**K2Li2AsBr (R3m): the pressure required for a prescribed lattice parameter a**

For K2Li2AsBr (R3m), we searched for the pressure yielding a lattice parameter a of 4.96 Å within 0.01 Å, with each run calculated at the r2SCAN level in the unnamed plane-wave code. Runs can be carried out only at 0, 0.5, 1 and 2 GPa, with no intermediate settings.

We began at 1 GPa, which yields 5.04 Å.

So far the value is too high. It is known that pressure usually shortens the lattice parameters, and the search therefore continues with 2 GPa, for which we obtain 4.96 Å.

This value is within the tolerance, so the search ends after two runs.